Finding the biaxial strain in the (0001) plane at which Ga2TeSe (R3m) reached a chosen maximum zone-centre phonon frequency without LO shift

In this example we wanted to know at which biaxial strain in the (0001) plane the maximum zone-centre phonon frequency without LO shift of Ga2TeSe (R3m) reached 298.6 cm⁻¹, within 0.5 cm⁻¹. We answered this with PBE+D3(BJ) calculations in GPAW. We could only run calculations at -2.25, -1.5, -0.75 and 0 %, so we limited the search to these settings.

As a starting point we chose 0 %. The result was 292.4 cm⁻¹. We had started at one end of the range, and the result there was already too low. Because no setting lay further out on that side, the search could only continue in the other direction. The next run used -0.75 % and returned 295.8 cm⁻¹. Using a linear estimate from the last two runs, we expected the target at about -1.37 %. The run at -1.5 %, the nearest available setting, gave 298.9 cm⁻¹. The value lay within the tolerance, and the search was complete after three runs.